Search among crystals that contain cadmium for a target band gap

Among 9 crystals that contain cadmium, a crystal with a band gap of 3.077 eV (tolerance 0.090 eV) is sought. Each candidate is calculated separately with LDA in Elk. The geometries are those obtained from an earlier relaxation with PBE+D3(BJ). The following table gives the mean atomic mass of every candidate, which is available in advance.

| candidate | structure | mean atomic mass (u) |
|---|---|---|
| ZnCdCl4 | C2/m | 53.27 |
| MgCd2Cl6 | P-31m | 51.31 |
| MgCdPI | P3m1 | 73.65 |
| ZnCdI2Br2 | Pmm2 | 98.57 |
| CdHgI4 | P-4m2 | 136.77 |
| CdHgCl4 | C2/m | 75.80 |
| MgCdCl4 | C2/m | 46.42 |
| CdCl2 | R-3m | 61.10 |
| Mg2CdCl6 | P-31m | 41.52 |

Selection rule, valid for crystals that contain cadmium: a higher mean atomic mass mostly indicates a smaller band gap, according to earlier results.

Run 1, ZnCdI2Br2: 1.661 eV. Since the value falls short of the target, the search moves to a lower mean atomic mass. CdCl2, at 61.10 u, gives 3.087 eV. This crystal meets the criterion, which concludes the search.